Using GPAW with r2SCAN+D3(BJ), we calculate the band gap of 9 crystals that contain antimony one by one until one comes to 0.74 eV, within 0.02 eV. Before these calculations, all structures were relaxed with a different method, PBEsol. The following table gives the known mean atomic mass for all candidates.

| candidate | structure | mean atomic mass (u) |
|---|---|---|
| Al2SbAs | P3m1 | 62.66 |
| Ga6Sb2As3P | P1 | 76.47 |
| Al3SbAsP | Cm | 51.43 |
| NaMgSb | P4/nmm | 56.35 |
| AlInSbAs | Pmm2 | 84.62 |
| Al6SbAs3P2 | Cm | 47.53 |
| Ga2SbAs | P-4m2 | 84.03 |
| AlGa3SbAs2P | Pm | 67.34 |
| AlGa2SbAs2 | I-4m2 | 73.01 |

Candidates are chosen using a trend seen in earlier results for crystals that contain antimony. Those with a higher mean atomic mass mostly show a smaller band gap.

The first candidate is AlInSbAs, and its band gap comes out as 0.61 eV. To raise the value, the next candidate has a lower mean atomic mass. This is Ga6Sb2As3P at 76.47 u, giving 0.75 eV. The target is met by Ga6Sb2As3P, at 0.75 eV.